**Adjusting strain along the line at right angles to a shortest lattice vector under uniaxial stress to reach a target electron affinity for WMoTe4 (single layer)**

Question: at which strain along the line at right angles to a shortest lattice vector under uniaxial stress does the electron affinity of WMoTe4 (single layer) reach 3.581 eV, within 0.005 eV? Answered with PBE calculations in PySCF. Geometry relaxation was done separately, with PBEsol. Calculations can be done at -1.5, -0.75, 0, +0.75 and +1.5 % only.

The first run, at 0 %, gives 3.514 eV. This is too low, but one point gives no direction. Trying +0.75 %, which gives 3.547 eV. On a straight line through the last two runs, the target falls at about +1.52 %. The run at +1.5 %, closest to that, gives 3.582 eV. This is within the tolerance, so the search ends.